The question was which of 11 crystals that contain aluminium had an effective hole mass of 0.296 mₑ, within 0.030 mₑ. The effective hole mass was calculated for one candidate at a time with r2SCAN in the unnamed code.

Values of minimum direct gap from earlier calculations were available for all candidates and are given below.

```
candidate,minimum direct gap (eV)
Al5InAs6 (Pmm2),1.62
Ti2AlPt2P (R3m),0.88
AlGa2N3 (I-4m2),2.93
AlInP2 (R3m),1.93
Sc4AlInN6 (C2),2.09
AlGaIn4N6 (Cm),0.80
ZrAl2O5 (Cmcm),5.49
Al3InN4 (P3m1),1.86
AlGaBAs3 (P3m1),0.53
Al2Cu2SeS3 (C2),2.02
AlGaS3 (R-3),2.32
```

Earlier results for crystals that contain aluminium showed that those with a larger minimum direct gap mostly had a larger effective hole mass, and this guided the choice of candidates.

First, Ti2AlPt2P was taken, giving an effective hole mass of 0.952 mₑ.

The value lay above the target, so AlGaBAs3, with a smaller minimum direct gap (0.53 eV), followed. It gave 0.172 mₑ.

From the last two results, a straight line gave a minimum direct gap of about 0.59 eV for the target. AlGaIn4N6, at 0.80 eV, was the nearest remaining crystal and gave 0.276 mₑ.

The search ended here, since this was the crystal that had been sought.